## Finding the biaxial strain in the (001) plane that gives KInSe2 (I-42d) a wanted strain normal to the plane

At what biaxial strain in the (001) plane does KInSe2 (I-42d) have a strain normal to the plane of -1.751 %, to within 0.400 %? I find out with calculations in VASP 6.6.1, using PBE. Only the settings -2, -1, +1 and +2 % are open to calculation.

A first calculation at -2 % yields 4.747 %. The value so far is too high. Since a crystal that is stretched in a plane usually gets thinner across it, I move to +1 %, which gives -1.978 %. With this value inside the tolerance, the search is complete after two runs. By interpolating between the runs I estimate that exactly -1.751 % is reached at about +0.90 %.